Looking through crystals of space group Amm2 that contain sulfur for a target longitudinal speed of sound

I looked for a crystal with a longitudinal speed of sound of 3.068 km/s, within 0.070 km/s, among 13 crystals of space group Amm2 that contain sulfur, working through them one at a time with Stillinger-Weber in LAMMPS. For each candidate, the mean nearest-neighbour distance is known from earlier calculations. Here they are:

| candidate | mean nearest-neighbour distance (Å) |
|---|---|
| Hg4TeSe2S | 2.6051 |
| Zn4TeS3 | 2.4001 |
| Zn3CdTe2SeS | 2.4968 |
| Hg8Te6SeS | 2.6734 |
| ZnHg3TeSe2S | 2.5549 |
| Cd4Te2SeS | 2.6360 |
| ZnCdHg2S4 | 2.4414 |
| Zn2Cd2Te2SeS | 2.5240 |
| Zn4Te2SeS | 2.4708 |
| Zn2CdHg5Se4S4 | 2.4827 |
| CdHg3SeS3 | 2.5419 |
| Hg4TeSeS2 | 2.5865 |
| ZnCd3TeSe2S | 2.5614 |

The choice was guided by earlier results for crystals of space group Amm2 that contain sulfur, where those with a larger mean nearest-neighbour distance mostly have a lower longitudinal speed of sound.

I started with Zn2CdHg5Se4S4, whose longitudinal speed of sound came out at 3.760 km/s.

This was too high, which called for a larger mean nearest-neighbour distance. I chose ZnHg3TeSe2S at 2.5549 Å, and the result was 3.337 km/s.

A straight line through the last two results puts the target at a mean nearest-neighbour distance of about 2.6008 Å. Of the crystals left, Hg4TeSe2S comes nearest, at 2.6051 Å, and it gave 3.059 km/s.

That matches 3.068 km/s, so this crystal is the one the search was after.